A target bulk modulus among crystals that contain phosphorus

We seek, among 15 crystals that contain phosphorus, a crystal whose bulk modulus equals 124 GPa to within 3 GPa. Each candidate is computed in turn with GFN1-xTB in tblite 0.8.0.

For each candidate, the volume per atom from earlier calculations is shown below.

```
candidate          volume per atom (Å³)
Al7GaAs4P4 (Pmm2)                  21.6
Al2Ga3InP6 (C2)                    22.5
Al5As3P2 (Imm2)                    21.5
B4P3N (P6_3mc)                     10.3
GaInP2 (R3m)                       24.1
AlB3P4 (P-43m)                     14.3
Al4AsP3 (Pm-3m)                    17.0
AlGa6InAs6P2 (Cm)                  23.4
Al2Ga4As5P (P1)                    22.9
Al6As5P (P3m1)                     21.6
GaIn2P3 (P3m1)                     24.9
Al4Ga4P7N (Cm)                     20.8
Ga7SbAs5P (R3m)                    24.5
Ga2InAs2P (I-4m2)                  24.2
Ga2In3P5 (R3m)                     24.6
```

For crystals that contain phosphorus, earlier results show that a larger volume per atom mostly goes with a lower bulk modulus. This trend guides the choice of the next candidate. The first candidate, B4P3N, gives a bulk modulus of 198 GPa. Next is Al4AsP3, whose volume per atom of 17.0 Å³ is larger. Its result is 90 GPa. The linear estimate for volume per atom is about 14.9 Å³. Of the remaining candidates, AlB3P4 (14.3 Å³) is nearest and returns 124 GPa. Matching the target of 124 GPa, this crystal is the one sought, found after three runs.